The formation energy of TaSi2 (P6_222) depends on the share of Ta replaced by Nb. We look for the share of Ta replaced by Nb at which it equals −0.5602 eV/atom, within 0.0040 eV/atom. All runs use PBE in VASP 6.6.1. Only the settings 0, 33.3, 66.7 and 100 % are available for the calculations.

Start with a run at 0 %. This gives −0.4735 eV/atom. The first setting lies at the end of the range. Its value is too high. So the search continues on the one side that is left, with 33.3 %. This gives −0.5041 eV/atom. The linear estimate is 94 %. Of the available settings, 100 % is nearest. It yields −0.5612 eV/atom. The result agrees with the target −0.5602 eV/atom within the tolerance. We stop after three runs.